### Finding a given substitution energy among point defects in crystals that contain silicon

The task is to find, among 10 point defects in crystals that contain silicon, one with a substitution energy of 0.781 eV, within 0.060 eV. Candidates are calculated one by one with PBEsol in GPAW 26.7.0.

We start from earlier calculations of the change in volume per atom. The table gives it for every candidate.

| candidate | crystal structure | defect | change in volume (%) |
|---|---|---|---|
| Si2Ge | Cm | As-doped, cell of 24 atoms | 0.255 |
| SiGe | wurtzite | In-doped, cell of 36 atoms | 1.393 |
| WSiGe | P4/mmm | Al-doped, cell of 24 atoms | -0.068 |
| Si3Ge | P-6m2 | As-doped, cell of 32 atoms | 0.347 |
| La2CuSi3 | P-6m2 | Sr-doped, cell of 24 atoms | 0.695 |
| Si5Ge | Pmma | B-doped, cell of 48 atoms | -1.851 |
| Si7C | R3 | As-doped, cell of 32 atoms | 0.773 |
| Si3N4 | P6_3/m | Ce-doped, cell of 28 atoms | 6.306 |
| SiGe2Sn | R3m | In-doped, cell of 28 atoms | -0.328 |
| CdSiTeC | P3m1 | Ga-doped, cell of 36 atoms | 0.199 |

Earlier results for point defects in crystals that contain silicon show that a larger change in volume per atom mostly goes with a higher substitution energy. This guides the choice among these candidates. For the first candidate, Al-doped WSiGe, the substitution energy is -0.439 eV. Too low. Next comes In-doped SiGe, whose change in volume per atom is larger at 1.393 %. Its result is 0.731 eV. The result matches the target within the tolerance. The search ends with this crystal after two runs.